At which biaxial strain in the (10-10) plane does the mean nearest-neighbour distance of TlW3O9 (P6mm) come to 2.0035 Å, within 0.0020 Å? The question was answered with PBE calculations carried out in VASP 6.6.1. Runs are available at -3.6, -2.4, -1.2 and 0 % and at no other settings, which means the setting in question can only be one of these.

Starting at −2.4 %, the calculation gives 1.9915 Å. It is known that stretching a crystal usually moves its atoms apart. With the current value too low, this pointed the search toward 0 %, and the run there gave 2.0159 Å. A straight line through the last two runs reaches the target at about −1.2 %, so the nearest available setting, −1.2 %, is taken next and gives 2.0032 Å. Since the value is within the tolerance, the search ends at this run, having used three runs in total.